## A search among crystals that contain strontium for a chosen mean nearest-neighbour distance

This search aimed to find, among 15 crystals that contain strontium, one whose mean nearest-neighbour distance came within 0.0300 Å of 2.5695 Å. Each candidate was calculated in turn with PET-OMat-S using UPET.

The mean atomic mass of each candidate was already known and is listed in the following table.

| candidate | mean atomic mass (u) |
|---|---|
| BaSrZr2S6 (P-6m2) | 59.98 |
| SrSe (rock salt) | 83.30 |
| SrLaNi2S6 (Fm-3m) | 53.63 |
| Sr2VPtO6 (P4/mmm) | 51.73 |
| SrCuSb (half-Heusler) | 90.98 |
| Sr3SbN (Pm-3m) | 79.73 |
| KSrAl2Au2 (Cm) | 95.77 |
| SrAg2Si2 (I4/mmm) | 71.91 |
| SrZnTeSe (R3m) | 89.89 |
| SrCaZn4P4 (C2/m) | 51.31 |
| SrPdPtAs2 (P4/nmm) | 107.79 |
| SrAg2S2 (P-3m1) | 73.50 |
| SrCo2As2 (I4/mmm) | 71.07 |
| KSrCO3F (P-6m2) | 29.39 |
| Sr2CoCuO6 (P4/mmm) | 39.37 |

In selecting candidates, I relied on the trend found earlier for crystals that contain strontium: those with a higher mean atomic mass mostly showed a larger mean nearest-neighbour distance.

First, SrSe was calculated, with a result of 3.1523 Å. The result was too high. A candidate with a lower mean atomic mass was therefore chosen, SrCaZn4P4 at 51.31 u, and it gave 2.5603 Å. It was thus the crystal the search had aimed at, and no further candidates were examined.